**Thickness of a film with (10-10) faces as a handle on the band gap of InP (wurtzite)**

The goal is a band gap of 1.03 eV, within 0.04 eV, for InP (wurtzite). The setting to adjust is the thickness of a film with (10-10) faces, and each run uses PBEsol in Quantum ESPRESSO. You may choose from 3.6, 7.2, 10.8 and 14.4 Å, and no other settings are possible.

At 14.4 Å, the first run gives 0.91 eV.

Since the starting setting was an extreme one and its result came out too low, the search can only move in one direction. Trying 10.8 Å gives 1.02 eV. This result lies within the tolerance, and the search ends here.